The aim is to find, among 11 crystals that contain oxygen, one with a density of 5.183 g/cm³, within a tolerance of 0.100 g/cm³. The calculations use MACE-MPA-0 in MACE and are done one candidate at a time. The mean atomic mass of each candidate is already known and is listed below.

| candidate | structure | mean atomic mass (u) |
|---|---|---|
| MgZn4CdO6 | Cm | 41 |
| La4Se3O3 | P2/m | 84 |
| BaPbSO | R3m | 98 |
| Sr2ScRuO6 | Fm-3m | 42 |
| HfIn2CdO6 | P-6m2 | 62 |
| AlCuSn2O6 | Pmm2 | 42 |
| CdSi2GeO7 | C2 | 32 |
| Nb3SnPb2O9 | P4/mmm | 64 |
| Ba2TiSiO6 | Fm-3m | 45 |
| ZrHf2NbO8 | Pmm2 | 56 |
| LuAgO2 | R-3m | 79 |

For crystals that contain oxygen, earlier results suggest that a higher mean atomic mass usually comes with a higher density, and the search follows this. We start with La4Se3O3. Its density is 6.028 g/cm³. The value is too high, which points to a lower mean atomic mass. The next choice, Nb3SnPb2O9 at 64 u, yields 7.589 g/cm³. Nb3SnPb2O9 moves the result away from the target, against what its mean atomic mass would suggest. The search continues with this in mind. Since the result exceeds the target, the next choice is CdSi2GeO7, whose mean atomic mass of 32 u is lower. It yields 4.728 g/cm³. The last two results, joined by a straight line, suggest a mean atomic mass of about 37 u. Among those left, MgZn4CdO6 (41 u) is closest. The result is 5.242 g/cm³. That is within tolerance: MgZn4CdO6 gives 5.242 g/cm³. The search is finished after four runs.